A search among crystals of three elements for a prescribed minimum direct gap

Which of 14 crystals of three elements has a minimum direct gap of 7.30 eV, within 0.20 eV? The candidates are calculated one by one with G0W0@PBE in VASP 6.6.1. The crystal structures used here had previously been relaxed with r2SCAN. Prior to the search, the mean atomic mass of each candidate is known. These values are given below.

| candidate | structure | mean atomic mass (u) |
|---|---|---|
| Ta3NbN4 | C2 | 86 |
| AlInO3 | I4/mcm | 38 |
| TiGeO4 | F-43m | 31 |
| Ga3AlAs4 | P3m1 | 67 |
| B3AsO6 | C2 | 20 |
| HfSnO4 | Cmmm | 60 |
| Sr2TiO4 | I4/mmm | 41 |
| AgNbO3 | cubic perovskite | 50 |
| YPtSb | half-Heusler | 135 |
| Ga2BN3 | R3 | 32 |
| Al2AsP | P3m1 | 40 |
| MgZn3O4 | Cm | 36 |
| CaTlF3 | cubic perovskite | 60 |
| ScAlN2 | R-3m | 25 |

Among crystals of three elements, a higher mean atomic mass has mostly gone with a smaller minimum direct gap in earlier results, and the search makes use of this.

For HfSnO4, the first candidate, the calculated minimum direct gap is 3.98 eV. Since the value is too low, a candidate with a lower mean atomic mass follows, namely B3AsO6 with 20 u. The calculation gives 7.36 eV. The search is complete, since this crystal meets the target, 7.30 eV.